Here the search runs over 10 crystals of four elements. The aim is a formation energy of -1.914 eV/atom, within 0.070 eV/atom, and each candidate is calculated separately with PBEsol in GPAW 26.7.0.

The following table lists the known mean atomic mass of every candidate.

| candidate | structure | mean atomic mass (u) |
|---|---|---|
| Al4GeSb2Se | I-42m | 63 |
| AgBiTeSe | R3m | 131 |
| HfWSn2O8 | Pmmm | 61 |
| Mn2GaCo4Si | P4/nmm | 55 |
| TiNbIr2O8 | Imm2 | 54 |
| Zn2Cd2TeS3 | P3m1 | 72 |
| InNi2AuBi | P3m1 | 128 |
| MgZnHgTe3 | C222_1 | 112 |
| MgCd2SeS2 | I-4m2 | 65 |
| Al5Ga3In2Sb10 | Pm | 90 |

Earlier results for crystals of four elements show that those with a higher mean atomic mass mostly have a higher formation energy. This guides the choice of the next candidate.

We begin with MgCd2SeS2 and obtain -0.870 eV/atom. This is too high, so the next candidate should have a lower mean atomic mass: TiNbIr2O8, with a mean atomic mass of 54 u. It gives -1.892 eV/atom. This crystal satisfies the search, which ends here after two runs.